The aim is to find the biaxial strain in the (001) plane that gives CoNi3Si4 (Pmc2_1) a mean nearest-neighbour distance of 2.242 Å, to within 0.001 Å. Runs with PBEsol in VASP settle the question. Runs are available only at the following settings: -4.5, -3, -1.5 and 0 %.

A first run at 0 % yields 2.257 Å. The value so far is too high. Since stretching a crystal usually moves its atoms apart, the next setting to try is -1.5 %, and it gives 2.252 Å. A linear estimate based on the last two runs suggests -4.5 %. Since -4.5 % is the nearest setting available, that is where the next run goes. It gives 2.242 Å. That falls within the tolerance, which completes the search in three runs.